Among 12 crystals of space group P3m1, the search looks for one whose maximum zone-centre phonon frequency without LO shift comes to 311.16 cm⁻¹, give or take 6.00 cm⁻¹, calculating candidates one by one with Stillinger-Weber in LAMMPS. The following table gives the known mean atomic mass for every candidate.

| candidate | mean atomic mass (u) |
|---|---|
| Cd6Te2SeS3 | 92.07 |
| Cd4TeSeS2 | 90.04 |
| Zn3Cd3Te5Se | 104.20 |
| ZnCdHgSe3 | 102.55 |
| Cd4Se3S | 89.83 |
| Cd3HgSe2S2 | 94.99 |
| Zn3Cd5SeS7 | 66.35 |
| Zn5HgTe5Se | 103.71 |
| CdHg2S3 | 101.63 |
| Zn5CdTe5Se | 96.36 |
| Cd3HgSe4 | 106.71 |
| Zn4Cd4SeS7 | 63.41 |

In earlier calculations on crystals of space group P3m1, a higher mean atomic mass has mostly been accompanied by a lower maximum zone-centre phonon frequency without LO shift, which gives the search a sensible direction. To start with, Cd3HgSe4 is calculated and gives 256.66 cm⁻¹. The result falls short, which calls for a crystal with a lower mean atomic mass. The choice falls on Cd3HgSe2S2, at 94.99 u, and the calculation gives 357.06 cm⁻¹. On a linear estimate from the last two results, the target lies at a mean atomic mass near 100.35 u. CdHg2S3, with 101.63 u, is the closest of the remaining crystals and gives 368.23 cm⁻¹. Contrary to the rule of thumb, CdHg2S3 lands further from the target, a reminder that the mean atomic mass does not tell the whole story. The search continues from here. Since the value is above the target, the search moves to a crystal with a higher mean atomic mass, namely Zn3Cd3Te5Se (104.20 u), which gives 287.55 cm⁻¹. That is too low, so the next candidate should have a lower mean atomic mass: ZnCdHgSe3, with 102.55 u. It gives 313.58 cm⁻¹. That is within the tolerance, so this crystal is the one the search was looking for, found after five runs.